The question was which of 15 crystals of space group Cm had a formation energy of -1.7547 eV/atom, within 0.1000 eV/atom. The formation energy was calculated with SevenNet-l3i5 in SevenNet, one candidate at a time. The table below lists the volume per atom of the candidates, taken from earlier calculations.

```
candidate	volume per atom (Å³)
Al5Cu2Ag2Rh	15.897
Ga2In3Sb3As2	30.972
GaInO3	12.481
Ge13Sn	24.493
CoNiRu2	12.333
CoRu3Mo2	14.142
GaIn5Sb4AsP	32.393
MgCd2Hg3O6	16.900
ScGa2InO6	12.438
Mg2Zn3CdO6	13.052
ZrHfN2	11.970
AlInBSb3	27.424
HfTi3O8	12.368
ZrHfGe2O8	13.075
Cr5Te5S3	22.756
```

Earlier results for crystals of space group Cm had shown that those with a larger volume per atom mostly had a higher formation energy, and this guided the choice.

A first calculation, for Ge13Sn, gave a formation energy of 0.0075 eV/atom. Since the result was too high, the search moved to GaInO3, a crystal with a smaller volume per atom of 12.481 Å³. Its value was -1.6244 eV/atom. The value lay above the target. The next candidate therefore had a smaller volume per atom: ZrHfN2, with 11.970 Å³, which gave -1.7627 eV/atom. It was thus the crystal that had been looked for, with a result matching the target of -1.7547 eV/atom.